The task: find, among 10 crystals that contain cadmium, a crystal whose net spin moment per atom comes within 0.030 μB of 0.205 μB. VASP computes one candidate after the other with rev-vdW-DF2. Earlier work has calculated the density of states near the Fermi level for all candidates. The table lists them.

```
candidate,structure,DOS within 0.2 eV of the Fermi level (states/eV per atom)
CdNiGe2O4,Cm,0.29
CdNiO4,Amm2,0.51
CrCdO2,P4/mmm,0.61
CdCuGe2O4,P4mm,0.25
CdFeCl4,C2/m,0.66
CdFeO2,P4/mmm,0.56
CdMoCl6,R-3m,0.68
Ba2CdOsO6,Fm-3m,0.51
CdCu2PbO4,P4mm,0.29
CdCoO2,P4/mmm,0.83
```

Among crystals that contain cadmium, a higher density of states near the Fermi level mostly goes with a larger net spin moment per atom, according to earlier results. The search uses this to pick its next candidate.

1. The search starts with CdFeCl4. Its net spin moment per atom is 0.667 μB.
2. Since the value lies above the target, we choose CdNiGe2O4 for its lower density of states near the Fermi level, 0.29 states/eV per atom. Its result is 0.186 μB.

The result meets the target of 0.205 μB, so this crystal is the answer.